### Search among crystals that contain aluminium for a target volume per atom

This search looked among 11 crystals that contain aluminium for one with a volume per atom of 15.750 Å³, within 0.400 Å³. Candidates were calculated one after another using PBE in VASP 6.6.1. The table below gives the known mean atomic mass of each candidate.

\begin{tabular}{lr}
\hline
candidate & mean atomic mass (u) \\
\hline
Ti4Al4NiCu3 (Pm) & 46 \\
AlWAsC (P3m1) & 74 \\
NbAlPb2O6 (P4/mmm) & 63 \\
ScAl3N4 (Pm) & 23 \\
TiAlRu (I4mm) & 59 \\
Al3In3SbAs2P3 (Pm) & 66 \\
Al5Cu4Pt (C2/m) & 58 \\
Al5Ga2As5P2 (R3m) & 51 \\
MnAlNiSn (F-43m) & 65 \\
YAl3O6 (C2/m) & 27 \\
TiAlCu2 (P4mm) & 50 \\
\hline
\end{tabular}

Earlier results for crystals that contain aluminium showed that those with a higher mean atomic mass mostly had a larger volume per atom. This guided the choice of candidates.

First, NbAlPb2O6 was calculated, giving 12.527 Å³. Since the value was too low, AlWAsC was calculated next, as its mean atomic mass of 74 u was higher. The result was 16.301 Å³. From the last two results, a straight line pointed to a mean atomic mass of about 72 u. The remaining crystal closest to this was Al3In3SbAs2P3, with 66 u. Its result was 25.747 Å³. Contrary to the rule of thumb, Al3In3SbAs2P3 took the value further from the target. The mean atomic mass alone did not decide the outcome, and the search went on. Being too high, this pointed to a crystal with a lower mean atomic mass. The choice was MnAlNiSn, with 65 u, and it gave 15.719 Å³. This crystal satisfied the target within the tolerance, and no further candidates were checked.